Density of YbGdAl2O6 (P-3m1) as a function of pressure

The aim here is to find the pressure at which YbGdAl2O6 (P-3m1) has a density of 6.804 g/cm³, within 0.020 g/cm³. The density was calculated with MACE-MPA-0+D3(BJ) in MACE 0.3.16. Runs could be performed only at 0, 2.5, 5 and 10 GPa.

The first run, at 0 GPa, gives 6.676 g/cm³. At this point the value is too low. It is known that pressure raises the density. Following this, we chose 5 GPa, which gives 6.899 g/cm³. Fitting a straight line to the last two points gives an estimate of about 2.9 GPa. The next run is at the nearest available setting, 2.5 GPa, and gives 6.791 g/cm³. The result falls within the tolerance, which completes the search after three runs.